The target is a volume per atom of 21.13 Å³, within 0.40 Å³. There are 11 crystals that contain lanthanum to choose from. Candidates are calculated one by one, using optB88-vdW in SIESTA 5.4.2.

For each candidate, the mean atomic mass is known in advance. It is shown below.

```
candidate            mean atomic mass (u)
La2Cd3Pt3 (Amm2)                   150.04
La2GaNi2As (Imm2)                   89.98
Ba2LaRuO6 (R-3)                     61.06
CsLaTa2O6 (Fm-3m)                   72.97
La2GaPt2As (Imm2)                  135.44
RbLaO2 (R-3m)                       64.09
LaTaN2O (Fmmm)                      72.77
La2CuO4 (I4/mmm)                    57.91
La2TlCdAg4 (P4/mmm)                128.26
LaAlAu3Si (P2/m)                   130.81
La2GaPd2As (Imm2)                  105.88
```

For crystals that contain lanthanum, earlier results link two properties. When the mean atomic mass is higher, the volume per atom is mostly larger. The search follows this trend.

The first candidate is LaTaN2O. Its volume per atom comes out at 13.35 Å³. The value is too low. The next crystal, La2GaPt2As, has a higher mean atomic mass: 135.44 u. It gives 23.50 Å³. A linear estimate points to a mean atomic mass of roughly 120.81 u. Of the remaining crystals, La2TlCdAg4 is closest, with 128.26 u. The calculation gives 23.69 Å³. The result for La2TlCdAg4 moved away from the target. This goes against the rule of thumb. So the mean atomic mass is not all that counts. The search goes on. To bring the value down, we choose a lower mean atomic mass. La2GaPd2As has 105.88 u and gives 23.51 Å³. That is too high. So the next crystal should have a lower mean atomic mass. The choice is La2GaNi2As, with a mean atomic mass of 89.98 u. It gives 21.25 Å³. This is the crystal we were looking for.